### Matching the density of Ge9C (Cm) to a target value through the biaxial strain in the (010) plane

For Ge9C (Cm), the biaxial strain in the (010) plane giving a density of 5.57 g/cm³ (within 0.02 g/cm³) is determined by a series of PET-MAD-S 1.6 runs in UPET. Calculations are available for -1.5, 0, +1.5 and +3 % only.

The search is started at 0 %, which gives 5.45 g/cm³. The result is too low, and stretching a crystal usually lowers its density. The next setting is therefore −1.5 %, for which 5.57 g/cm³ is obtained. This result lies within the tolerance, so no further runs are made.